### A crystal with a specified entropy at 298 K from among crystals of space group Imm2 that contain arsenic

Among 9 crystals of space group Imm2 that contain arsenic, we searched for one with an entropy at 298 K of 19.36 J/(K·mol of atoms), within 0.60 J/(K·mol of atoms), calculating one candidate at a time with VASP at the PBEsol level. For each candidate, the table below gives the volume per atom obtained in earlier calculations.

| candidate | volume per atom (Å³) |
|---|---|
| Al3AsP2 | 21.2 |
| Ga3AsP2 | 20.9 |
| B3SbAs2 | 15.0 |
| AlGaInAs3 | 24.5 |
| Ga2InAs3 | 24.4 |
| AlIn2As3 | 26.3 |
| B3Sb2As | 16.4 |
| In3AsP2 | 26.3 |
| Al2InAs3 | 24.5 |

In earlier results for crystals of space group Imm2 that contain arsenic, crystals with a larger volume per atom mostly had a higher entropy at 298 K as well, which guides the selection here.

The first candidate is Al2InAs3, with a calculated entropy at 298 K of 31.49 J/(K·mol of atoms). Being too high, this led us to a candidate with a smaller volume per atom, namely B3SbAs2 (15.0 Å³), for which the calculation gives 17.39 J/(K·mol of atoms). A linear estimate from the last two results places the target near a volume per atom of 16.3 Å³. The closest remaining candidate is B3Sb2As, with 16.4 Å³. It gives 19.09 J/(K·mol of atoms). Since this lies within the tolerance, this crystal is the one that was looked for, and three runs were needed in all.